At which biaxial strain in the (0001) plane does GeBiSbTe4 (R3m) have a mean nearest-neighbour distance of 2.9749 Å? A deviation of up to 0.0008 Å is accepted. The search uses LDA calculations run in CP2K 2026.2. Calculations can be performed at -1.5, -1, -0.5 and 0 % and at no other setting.

A first run at -1.5 % gives 2.9701 Å. Status: the value is too low. Known relation: stretching a crystal usually moves its atoms apart. Next setting: -0.5 %. Result: 2.9809 Å. A straight line through the last two runs reaches the target at about -1.06 %. The nearest available setting is -1 %. It gives 2.9754 Å. This value is within the tolerance around the target of 2.9749 Å. The search is complete after three runs.

The table below lists all runs described above, in the order in which they were made.

| strain (%) | mean nearest-neighbour distance (Å) |
|---|---|
| -1.5 | 2.9701 |
| -0.5 | 2.9809 |
| -1 | 2.9754 |